The aim is to find, by calculation with PBEsol in Quantum ESPRESSO, the share of Ag replaced by Li for which the Young's modulus of AgBr (rock salt) equals 47.22 GPa within 0.80 GPa. Calculations are available at 0, 25, 75 and 100 % and at no other settings.

A first calculation is made at 75 % and returns 40.28 GPa. This is too low. Since a single run does not show in which direction to move, a second run is made at 25 %. It gives 32.77 GPa. Because that step led away from the target, the next run goes to the other side, at 100 %. It gives 46.81 GPa. Here the result agrees with the target of 47.22 GPa to within the tolerance, and the search closes after three runs.